Which pressure gives H4CN2O (Pnma) a minimum direct gap of 5.063 eV? We accept results within 0.020 eV. The calculations use CP2K with LDA. The atomic positions and cells had been relaxed with HSE06+D3 before these runs. The available settings are 0, 2, 4 and 6 GPa. Runs at any other setting are not possible.

At 2 GPa, the first run gives 5.204 eV. This is too high. One run does not show which way to go, so we try 0 GPa. It gives 5.366 eV. Fit a straight line to the last two points. It predicts the target at about 3.7 GPa. So we try 4 GPa, which gives 5.057 eV. It is within the tolerance. So three runs were enough to reach the target.